Question: at what strain along [100] under uniaxial stress is the uniaxial stress of Sn4Se5S3 (Cm) equal to 0.3 GPa, within 0.1 GPa? Method: PBE calculations with the unnamed plane-wave code. Keep in mind that runs can be done at -1, -0.5, +0.5 and +1 % and nowhere in between.

The search begins at −0.5 %, which gives −0.3 GPa. The current value is too low. Since more stretching needs more tensile stress, we choose +1 %, and the result is 0.6 GPa. A straight line through the last two runs reaches the target at about +0.50 %. The nearest available setting is +0.5 %, which gives 0.3 GPa. The result is within the tolerance, so no more runs are needed. The search took three runs.